Which biaxial strain in the (001) plane gives ScAl2InN4 (I-4) a mean nearest-neighbour distance of 1.9292 Å, within 0.0009 Å? Runs with LDA in CP2K 2026.2 settle it. The search is limited to -3, -2, -1 and 0 %, as runs at other settings are not possible.

Starting at -3 % gives 1.9270 Å.

The value so far is too low. Since stretching a crystal usually moves its atoms apart, the next setting is -1 %. It gives 1.9362 Å.

The results at -3 % and -1 % bracket the target. At -2 %, between the two, the result is 1.9316 Å.

Between -3 % and -2 % the result crosses 1.9292 Å, yet neither setting lands within the tolerance. No setting in between is available. The nearest result is 1.9270 Å, from -3 %. Interpolating linearly gives about -2.5 %.